For Al5Ga2As5P2 (R3m), which strain along [1-100] under uniaxial stress brings the effective electron mass to 0.406 mₑ, within 0.003 mₑ? We calculate it with PBE, using VASP. The available runs are at -4.5, -3, -1.5 and 0 % only.

We start at 0 % and get 0.094 mₑ. The first run used a setting at the end of the range. Its result was too low. Only settings on one side remain. The next run uses −3 %. It gives 0.399 mₑ.

We moved toward the target but not far enough. The next run, at −4.5 %, gives 0.407 mₑ. That lands within the tolerance around the target 0.406 mₑ, and we stop. Exactly 0.406 mₑ lies, by interpolation, at about −4.31 %.